### Identification of a crystal with a specified band gap among crystals that contain oxygen

This search concerns 12 crystals that contain oxygen, of which one with a band gap within 0.1 eV of 1.3 eV is to be found. Each candidate is evaluated separately in GPAW with PBE.

The formation energy of each candidate is known from earlier calculations and is listed below.

```
candidate	structure	formation energy (eV/atom)
KNaLa2Sn4O12	Pmm2	-2.081
CaCuSeO	Pmmm	-1.009
TaNbAl2O8	P2	-2.834
CsTeSeO6	Imma	-0.933
NaInSO	Pmm2	-1.126
HfTa2O6	P-3m1	-2.653
Ba3V2CdO9	P-3m1	-2.401
In2CdSnO6	P-6m2	-1.277
HfCdO3	R32	-2.433
Zr2HfGeO8	Cm	-2.938
CuGeO2	P4/nmm	-0.725
HfTi2Pb3O9	P4/mmm	-2.311
```

For crystals that contain oxygen, earlier results indicate that the band gap is mostly smaller where the formation energy is higher. The candidates are chosen on this basis.

The search begins with HfTi2Pb3O9, giving 1.7 eV. Since the value was above the target, KNaLa2Sn4O12 was tried next, with a higher formation energy of -2.081 eV/atom. The result was 1.3 eV. This is within the tolerance of the target, so this crystal is the one sought, and the search was ended after two runs.